Goal: among 10 films that contain arsenic, one with an ionisation energy of 5.333 eV, within 0.020 eV. I run r2SCAN in VASP on the candidates one after the other. Here is the band gap of each candidate, as known from earlier work:

| candidate | crystal structure | film | band gap (eV) |
|---|---|---|---|
| In3AsP2(11-20) | P3m1 | 6.4 Å | 0.864 |
| In2SbAs(11-20) | P3m1 | 4.4 Å | 1.805 |
| GaIn2SbAs2(010) | Imm2 | 12.9 Å | 0.827 |
| MgSnAs2(110) | I-42d | 8.6 Å | 1.115 |
| AlGa4Sb2As3(11-20) | R3m | 6.2 Å | 0.446 |
| AlGa2As3(11-20) | P3m1 | 10.0 Å | 1.091 |
| AlAs(110) | zinc blende | 10.0 Å | 1.164 |
| GaIn4As5(11-20) | R3m | 6.4 Å | 0.716 |
| InAs(11-20) | wurtzite | 6.4 Å | 1.333 |
| ZnSiAsP(010) | Cc | 7.7 Å | 0.944 |

Previous results for films that contain arsenic link a larger band gap with a higher ionisation energy in most cases, and I choose the next candidate with that in mind.

For GaIn2SbAs2(010), the first candidate, the result is 4.747 eV.

To bring the value up I chose In2SbAs(11-20), whose band gap of 1.805 eV is larger. Its result is 5.358 eV.

Too high. I moved to InAs(11-20), whose band gap is smaller (1.333 eV), and got 5.445 eV.

Against the rule of thumb, InAs(11-20) took the result further from the target, which shows the band gap is not all that matters. To bring the value down I chose AlAs(110), whose band gap of 1.164 eV is smaller. Its result is 5.617 eV.

With AlAs(110) the result got further from the target, so the band gap alone does not decide it. To bring the value down I chose In3AsP2(11-20), whose band gap of 0.864 eV is smaller. Its result is 5.327 eV.

Close enough to 5.333 eV. This is the one.